Which of 13 crystals that contain bismuth has a band gap of 3.4 eV, within 0.2 eV? We calculated the band gap with HSE06 in VASP, one candidate at a time. We took the structures from earlier relaxations with PBEsol. The table gives the mean atomic mass, known beforehand for all candidates.

```
candidate	structure	mean atomic mass (u)
Al3BiO6	R3	38.6
TaBiTe4	Pmn2_1	150.1
CaMg2Bi2	P-3m1	101.3
K2AuBiI6	Fm-3m	124.6
BiSbSe3	C2	113.5
BaCaLi2Bi2	P-3m1	101.5
ScPb2BiO6	P4/mmm	76.4
Ge2Bi2Te5	Cm	133.5
Bi4PIO4	C2/m	105.8
Sr2ScBiO6	P4/mmm	52.5
Cs2KBiCl6	Fm-3m	72.7
MnBiSeS	P3m1	93.7
Ba2TaBiO6	C2/m	76.1
```

For crystals that contain bismuth, earlier results show that the band gap is mostly smaller where the mean atomic mass is higher. The search made use of this.

The first calculation, for Al3BiO6, gives 3.9 eV. The value is too high. The next candidate, Cs2KBiCl6, has a higher mean atomic mass of 72.7 u and gives 5.0 eV. The result for Cs2KBiCl6 runs against the expected trend. So the mean atomic mass does not fully determine the outcome. To lower the result, we chose Bi4PIO4, whose mean atomic mass is higher (105.8 u). This gives 0.9 eV. The linear estimate for the mean atomic mass is 85.6 u. Among those left, MnBiSeS is closest, at 93.7 u. Its value is 0.0 eV. With MnBiSeS, the value moved away from the target. The mean atomic mass is therefore not all that matters, and we continued the search. To raise the result, we chose Ba2TaBiO6, whose mean atomic mass is lower (76.1 u). This gives 3.4 eV. The result lies within the tolerance. This crystal is the one sought for a target of 3.4 eV, found after five runs.